Which strain along [010] under uniaxial stress sets the volume per atom of Ta2O5 (C2/m) to a given value

Question: at what strain along [010] under uniaxial stress does the volume per atom of Ta2O5 (C2/m) reach 17.747 Å³, within 0.030 Å³? I answered this with PBEsol calculations in VASP. Only -1.6, -0.8, 0, +0.8 and +1.6 % can be run, and nothing in between.

I began at -0.8 % and got 18.063 Å³.

Above the target, and one run cannot tell which way to move. At +0.8 %: 17.765 Å³. That is within the tolerance of the target, so the search stops here after two runs.